## Worked example: choosing from crystals of three elements by density

Worked exercise: from a list of 14 crystals of three elements, identify one with a density of 4.38 g/cm³, give or take 0.30 g/cm³. The calculations use PBE in GPAW and are done one by one.

The mean atomic mass of each candidate is already known and is given in the table below.

| candidate | structure | mean atomic mass (u) |
|---|---|---|
| NaCuSn | P6_3/mmc | 68.4 |
| RbVF3 | cubic perovskite | 38.7 |
| Ga2AgAu | Heusler | 111.1 |
| RbPbI3 | cubic perovskite | 134.7 |
| GeSnO4 | P2/c | 42.6 |
| VWSb2 | P-6m2 | 119.6 |
| AlGa2P3 | Imm2 | 43.2 |
| RuWO4 | Pmmm | 58.2 |
| Ba2ZrO4 | I4/mmm | 61.4 |
| LuScP2 | P4/mmm | 70.5 |
| Al3BP4 | P-43m | 27.0 |
| AlB3N4 | P-43m | 14.4 |
| PdPtF8 | C2 | 45.3 |
| LaCoTe | half-Heusler | 108.5 |

In earlier results for crystals of three elements, those with a higher mean atomic mass have mostly had a higher density, so we choose candidates with this in mind.

We begin with LaCoTe, and its density is found to be 7.69 g/cm³.

That is too high, so we turn to a crystal with a lower mean atomic mass: RuWO4, whose mean atomic mass is 58.2 u. It gives 8.76 g/cm³.

This result for RuWO4 runs against the rule of thumb, showing that other things besides the mean atomic mass matter. The search continues. Since the value is too high, we choose AlB3N4, with a lower mean atomic mass of 14.4 u, and obtain 3.38 g/cm³.

From a linear estimate, a mean atomic mass of about 22.5 u should hit the target. Of the remaining crystals, Al3BP4 is closest at 27.0 u, and its result is 2.43 g/cm³.

The value for Al3BP4 lies further from the target than before. The mean atomic mass is evidently not all that counts, and we proceed. Since the value is too low, we choose PdPtF8, with a higher mean atomic mass of 45.3 u, and obtain 5.49 g/cm³.

A linear estimate from the last two results points to a mean atomic mass of roughly 38.7 u. Among those not yet tried, RbVF3 lies nearest with 38.7 u, and we obtain 4.25 g/cm³.

That matches the target of 4.38 g/cm³, so this crystal is the one sought.